Search over pressure for a wanted lattice parameter c of Sr2ZrNbO6 (P4/mmm)

Calculations with LDA in SIESTA 5.4.2 determine the pressure that brings the lattice parameter c of Sr2ZrNbO6 (P4/mmm) to 8.051 Å within 0.005 Å. Of all settings, only 0, 2, 4 and 8 GPa can be used for runs.

At 0 GPa the value is 8.104 Å.

Current value: too high. Because pressure usually shortens the lattice parameters, the search moves to 2 GPa and obtains 8.076 Å.

A straight line through the last two runs reaches the target at about 3.8 GPa. The nearest available setting, 4 GPa, gives 8.049 Å.

That matches 8.051 Å within tolerance, and the search stops here, after three runs.